Search over biaxial strain in the (11-20) plane for a wanted in-plane stress of ZrCo6Ge6 (P6/mmm)

Which biaxial strain in the (11-20) plane gives ZrCo6Ge6 (P6/mmm) an in-plane stress of 2.98 GPa within 0.70 GPa? Runs with WC in SIESTA 5.4.2 answer this. Only the settings -1.6, -0.8, +0.8 and +1.6 % are available for runs.

At -0.8 %: -3.65 GPa.
The result is too low, and more stretching needs more tensile stress. The search therefore continues with +1.6 %, giving 5.94 GPa.
A straight line through the last two results points to about +0.86 %. The nearest setting, +0.8 %, gives 3.13 GPa.
That matches 2.98 GPa within tolerance, and the search stops here, after three runs.